**Screening crystals of two elements by density**

Question: which of the 12 crystals of two elements reaches a density of 5.6 g/cm³, within 0.5 g/cm³? It is answered by calculating one candidate at a time with SevenNet-l3i5 in SevenNet. Known in advance is the mean atomic mass of every candidate:

| candidate | mean atomic mass (u) |
|---|---|
| TaW5 (Cmmm) | 183.36 |
| Al3Mo2 (Fmmm) | 54.57 |
| AlRu7 (I4/mmm) | 91.81 |
| MoN (wurtzite) | 54.98 |
| InS (rock salt) | 73.44 |
| FeCo5 (P-3m1) | 58.42 |
| GaIn2 (P-62m) | 99.79 |
| FePb2 (I4/mcm) | 156.75 |
| Ge2Sn3 (P4/mbm) | 100.28 |
| IrRu3 (P6_3/mmc) | 123.86 |
| Co6Cu (Cmcm) | 59.59 |
| Re3B (Cmcm) | 142.36 |

For crystals of two elements, earlier results suggest that a higher mean atomic mass mostly comes with a higher density. The candidates are picked with this in mind. The search begins with Co6Cu, which gives 8.6 g/cm³. That is too high, so a crystal with a lower mean atomic mass comes next: Al3Mo2, with a mean atomic mass of 54.57 u. It gives 5.7 g/cm³. Here the crystal meets the target of 5.6 g/cm³, and no further candidates need checking.